The question is which pressure brings the mean nearest-neighbour distance of GaAs (wurtzite) to 2.4774 Å, within 0.0030 Å. It is answered with PBE in GPAW. Values are available at 0, 1.5, 3, 4.5 and 6 GPa. Other settings have no entries.

We start at 0 GPa. This gives 2.4944 Å.

The last value was too high. It is known that pressure usually brings the atoms closer together. The next run therefore uses 3 GPa, and the result is 2.4590 Å.

The last two runs give a linear estimate of about 1.4 GPa. The next run is at 1.5 GPa, the nearest available setting. It gives 2.4757 Å.

This matches the target of 2.4774 Å within the tolerance. The search stops after three runs.